At which pressure does the volume per atom of NaCl (rock salt) come to 19.970 Å³, to within 0.100 Å³? We answer this question with r2SCAN calculations in VASP. Calculations are available only at the following settings: 0, 1, 2, 3 and 4 GPa.

The calculation at 0 GPa, our starting point, gives 21.788 Å³. As the value found so far is too high and pressure lowers the volume per atom, the search continues with 1 GPa. The result at this setting is 21.080 Å³.

Drawing a straight line through the two most recent points, we expect the target at roughly 2.6 GPa. The closest setting we can use is 3 GPa. It gives 19.953 Å³. This value is close enough to 19.970 Å³, and the search is complete after three runs.